# A search among crystals that contain nitrogen for a crystal with a given elastic constant C11

Which of 8 crystals that contain nitrogen has an elastic constant C11 of 272.7 GPa, within 10.0 GPa? We calculate the elastic constant C11 one candidate at a time with PET-OMAD-S in UPET 0.3.1. Values of the formation energy from earlier calculations are available for all candidates and appear in the table that follows.

| candidate | formation energy (eV/atom) |
|---|---|
| Hf2TiNb2N5 (I4mm) | -1.6445 |
| TaNbCN (P31m) | -0.8506 |
| HfVCN (R3m) | -1.1387 |
| ZrMoN2 (P3m1) | -1.0169 |
| Al4SbP2N (P-4m2) | -0.4398 |
| Zr3Ge3N8 (R3) | -0.7452 |
| Sr6BiPN2 (Fm-3m) | -0.9025 |
| ZrTa2N3 (P-3m1) | -1.3999 |

Among crystals that contain nitrogen, a higher formation energy has mostly gone with a lower elastic constant C11 in earlier results, which helped direct the search.

For the first candidate, HfVCN, the calculation gives 485.6 GPa. With the result too high, the search moves to Zr3Ge3N8, whose formation energy of -0.7452 eV/atom is higher, and obtains 224.0 GPa. The straight line through the last two points reaches the target at a formation energy near -0.8185 eV/atom, and TaNbCN, whose formation energy of -0.8506 eV/atom is closest among those left, yields 479.0 GPa. The guiding rule, applied to the results gathered so far, narrows the formation energy of the wanted crystal to the range from -0.8506 eV/atom to -0.7452 eV/atom. None of the candidates left to try falls within it, so the screening stops short of its aim, the nearest value being the 224.0 GPa found for Zr3Ge3N8.